GPAW calculations with PBEsol guide the search. The target is a density of 8.372 g/cm³ for Fe (bcc), within 0.004 g/cm³. We vary the strain along [110] under uniaxial stress. We restrict the search to the settings we can compute, which are 0, +0.75, +1.5 and +2.25 %.

At 0 % the calculation gives 8.425 g/cm³. Here stretching a crystal usually lowers its density. Our result is too high, so +0.75 % is the sensible next step. It yields 8.398 g/cm³. The last two runs give a linear estimate of about +1.47 %. We choose +1.5 %, the closest setting, and find 8.369 g/cm³. This lies within the tolerance of the target, so the search ends.